**Density across crystals of space group P3m1 that contain carbon: finding a crystal with a set value**

Problem: which of 13 crystals of space group P3m1 that contain carbon has a density of 5.46 g/cm³, within 0.30 g/cm³? The density is calculated for one candidate at a time with MACE-MPA-0 in MACE 0.3.16. The candidates, with their known mean atomic mass, are:

| candidate | mean atomic mass (u) |
|---|---|
| NbSi5C6 | 25 |
| TaNb2CN2 | 68 |
| Si4Ge2SnC3 | 41 |
| Ti3Nb3C4 | 47 |
| TaWCO | 98 |
| HfNb2CN2 | 67 |
| TiTa2SiC4 | 61 |
| Hf2Mo2CN3 | 75 |
| TiTa2V5C4 | 59 |
| ZrSi7C8 | 24 |
| Ti3Nb3Al2C4 | 44 |
| NbVC | 52 |
| Zr3Ti3C4 | 47 |

Here we rely on earlier results for crystals of space group P3m1 that contain carbon, in which a higher mean atomic mass mostly goes together with a higher density.

The first candidate is Hf2Mo2CN3, whose density comes out as 11.04 g/cm³. Too high, then. Next is Si4Ge2SnC3, whose mean atomic mass of 41 u is lower, and it yields 4.61 g/cm³. Drawing a straight line through the last two points suggests a mean atomic mass of roughly 45 u. We take Ti3Nb3Al2C4, with 44 u, and obtain 5.52 g/cm³. Here we have found the crystal in question, and no further run is needed.